# Search of films with (001) faces that contain carbon for a target surface energy

Which of 10 films with (001) faces that contain carbon has a surface energy of 1.33 J/m² within 0.09 J/m²? Candidates are calculated one at a time with PBE in GPAW. Known mean nearest-neighbour distances of the candidates, from earlier calculations, are as follows.

```
candidate     crystal structure    film  mean nearest-neighbour distance (Å)
LaC2(001)                I4/mmm  13.1 Å                               1.7185
HfC(001)              rock salt   9.3 Å                               2.2801
ZrTa2C3(001)               Immm  19.3 Å                               2.2316
ZrC(001)              rock salt  18.8 Å                               2.3117
TiTa2C3(001)               Immm  18.8 Å                               2.1817
Ta4C5(001)                 I4/m   6.6 Å                               2.1324
Ta2NbC3(001)             I4/mmm   6.7 Å                               2.1673
SiC(001)              rock salt   4.1 Å                               2.0155
TaNb2C3(001)             I4/mmm  20.2 Å                               2.1959
TaC(001)              rock salt   9.0 Å                               2.1428
```

Earlier results for films with (001) faces that contain carbon show that a larger mean nearest-neighbour distance mostly goes with a higher surface energy. This guides the choice among films with (001) faces that contain carbon.

ZrTa2C3(001) is calculated first. Its surface energy is 3.67 J/m². The result is above the target, so the next candidate has a smaller mean nearest-neighbour distance: LaC2(001), at 1.7185 Å. It gives 0.78 J/m². To raise the value, a crystal with a larger mean nearest-neighbour distance is taken: SiC(001), at 2.0155 Å. Its result is 1.37 J/m². This crystal is the one sought. The search is complete.